Using Quantum ESPRESSO with LDA, I determine at which share of Y replaced by Sc the formation energy of Y3AlGaIn3N8 (Cm) is -1.00 eV/atom, to within 0.01 eV/atom. I can run the calculations only at the following settings: 0, 33.3, 66.7 and 100 %.

The first run, at 0 %, gives -0.94 eV/atom.

66.7 % is my second choice: the first run sat at one end of the available settings and returned a value that was too high, so the remaining options all lie on one side. The run with 66.7 % gives -1.00 eV/atom. The result lies within the tolerance. I end the search after two runs.